### Which thickness of a film with (111) faces brings TiZn3 (Cu3Au type) to the target mean nearest-neighbour distance?

Using PBEsol in GPAW, we look for the thickness of a film with (111) faces at which TiZn3 (Cu3Au type) has a mean nearest-neighbour distance of 2.6759 Å, give or take 0.0050 Å. Calculations are only available at the following settings: 4.5, 8.9, 13.4 and 17.8 Å.

We start at 4.5 Å, which gives 2.5678 Å. A first run at the outermost setting gave a value that was too low. The only way to go from there is toward the other end, so we tried 13.4 Å next and got 2.6581 Å.

The last step went the right way but not far enough, so we go further, to 17.8 Å. That gives 2.6751 Å. The run at 17.8 Å gives 2.6751 Å, which meets the target. The search took three runs.